The task is to find the pressure for which the band gap of SeC2S2N2 (Pnma) equals 1.754 eV, allowing 0.007 eV. Runs are done with LDA in CP2K 2026.2. The crystal structures used here come from relaxations done with r2SCAN+D3(BJ). Calculations are limited to the settings 0, 0.5, 1 and 1.5 GPa.

At 1 GPa the result is 1.786 eV. Result above target, direction not yet known. A further run at 1.5 GPa gives 1.750 eV. Inside the tolerance, so search finished. Total: two runs. For exactly 1.754 eV, interpolation between the runs gives a setting of about 1.444 GPa.